For InBAs2 (P-4m2), the question is which share of As replaced by P gives a lattice parameter c of 5.770 Å, within 0.010 Å. Calculations with PBE, run in VASP, are used to answer it. For this question, results exist at 0, 25, 50, 75 and 100 % only.

The first run, at 100 %, gives 5.600 Å.

Run one used an extreme setting and fell short of the target. With only one direction left to try, 50 % came next and gave 5.708 Å.

The last two results, joined by a straight line, reach the target at about 21 %. Taking the nearest available setting, 25 %, gives 5.770 Å.

Since this lies within the tolerance, the search is finished.